### Search over thickness of a film with (010) faces for the target mean nearest-neighbour distance of RbKCu2O4 (Amm2)

The question is which thickness of a film with (010) faces gives RbKCu2O4 (Amm2) a mean nearest-neighbour distance of 2.023 Å, within 0.001 Å. It was answered by calculations with PBEsol in Quantum ESPRESSO. Bear in mind that we can only look at 4.7, 7, 9.4 and 11.7 Å, since those are the settings for which runs can be done here.

A first calculation at 11.7 Å yields 2.028 Å. The first run sat at one end of the available settings and its value came out too high. That leaves only the settings on one side, so the next run uses 7 Å, which gives 2.018 Å.

With the target bracketed by 7 Å and 11.7 Å, the next setting is 9.4 Å, between them. The result is 2.023 Å. This is within the tolerance of the target, so the search stops here after three runs.